At what biaxial strain in the (11-20) plane is the mean nearest-neighbour distance of Zn3Cd2S5 (R3m) equal to 2.331 Å, within 0.001 Å? We answer with WC runs in SIESTA 5.4.2. The available settings are limited to -3, -2, -1 and 0 %.

We begin at 0 % and obtain 2.355 Å. So far the result is too high, and stretching a crystal usually moves its atoms apart. This points to -1 %, which gives 2.346 Å. Drawing a straight line through the last two points puts the target near -2.7 %. We run the nearest setting, -3 %, and get 2.331 Å. This is within the tolerance, and the search stops here, after three runs.